## Matching a wanted transverse speed of sound within crystals of space group P-4m2

Among 14 crystals of space group P-4m2, we look for a transverse speed of sound of 4.0 km/s within 0.1 km/s, calculating one candidate after another with PBEsol in VASP 6.6.1. For every candidate, the mean atomic mass is known beforehand and given below.

| candidate | mean atomic mass (u) |
|---|---|
| ZrHfNi2Sn2 | 104.1 |
| Hg4Se3S | 133.9 |
| In4Sb3N | 104.8 |
| Zn4Se3S | 66.3 |
| GePb2C | 124.8 |
| Cd2SeO | 79.9 |
| Be4Te3Se | 62.2 |
| Ga2PN | 46.1 |
| B2AsP | 31.9 |
| ZnCdTe2 | 108.2 |
| Al2Ga3InP6 | 47.0 |
| Sc2NiPdSb2 | 83.1 |
| Cd4Se3S | 89.8 |
| HgCdSe2 | 117.7 |

Candidates are chosen using a trend seen in earlier results for crystals of space group P-4m2. Those with a higher mean atomic mass mostly show a lower transverse speed of sound. We begin with Zn4Se3S, which gives 2.4 km/s. This is too low, so the next candidate has a lower mean atomic mass: Ga2PN, with 46.1 u. It gives 3.6 km/s. The straight line through the last two results reaches the target at a mean atomic mass of about 39.4 u. Next is B2AsP, whose mean atomic mass of 31.9 u is nearest, and the result is 5.8 km/s. The search ends without a match. From the results so far and the rule that guided the search, the wanted crystal should have a mean atomic mass between 31.9 u and 46.1 u, but none of the untried candidates lies in that range. The closest result was that of Ga2PN, at 3.6 km/s.